Question: which of the 8 crystals of four elements reaches a band gap of 2.0 eV, within 0.1 eV? It is answered by calculating one candidate at a time with PW91 in GPAW 26.7.0. The crystal structures were relaxed beforehand with another method, PBEsol.

Each candidate's mean atomic mass is listed here:

```
candidate   structure  mean atomic mass (u)
Mg4CdHgAs4         Pm                  71.0
Hf3NbAlSi3         Pm                  92.5
CoNiRuSi6        I4mm                  43.0
Cs4CuRhC4       P-3m1                  74.6
YSc2AlO6        P-6m2                  30.2
GaInAg2Te4        I-4                 113.8
KLi4NbO5          P-1                  21.8
ZrHf2TiO8        Pmm2                  52.0
```

Among crystals of four elements, a higher mean atomic mass has mostly gone with a smaller band gap in earlier results, so the search uses this as a guide.

1. The first candidate is KLi4NbO5, with a band gap of 4.0 eV.
2. Since the value is too high, the search moves to a higher mean atomic mass. The choice is Mg4CdHgAs4 (71.0 u), which gives 0.2 eV.
3. A straight line through the last two results puts the target at a mean atomic mass of about 47.7 u. Of the crystals left, ZrHf2TiO8 comes nearest (52.0 u) and gives 2.4 eV.

Answer: none of the remaining candidates. To reach the target of 2.0 eV, the wanted crystal would need a mean atomic mass from 52.0 u to 71.0 u, judging by the results so far and the rule used in the search. No untried candidate lies in that range. The nearest result came from ZrHf2TiO8, at 2.4 eV.